AlAgTe2 (I-42d): matching a target band gap by adjusting the biaxial strain in the (110) plane

Our aim is a band gap of 1.03 eV for AlAgTe2 (I-42d), within 0.01 eV. The setting to vary is the biaxial strain in the (110) plane, and each run is a PBEsol calculation in GPAW 26.7.0. The geometries used here come from an earlier relaxation with r2SCAN. Runs can be done at -1.6, -0.8, 0, +0.8 and +1.6 %, but not at any setting in between or beyond.

Our starting point is -0.8 %, which gives 1.10 eV.

That is too high, and one run does not show which way to go, so a second run is made at -1.6 %. It gives 1.13 eV.

A straight line through the last two runs reaches the target at about +1.07 %. The nearest available setting is +0.8 %, which gives 1.03 eV.

That falls close enough to 1.03 eV, and the search is done.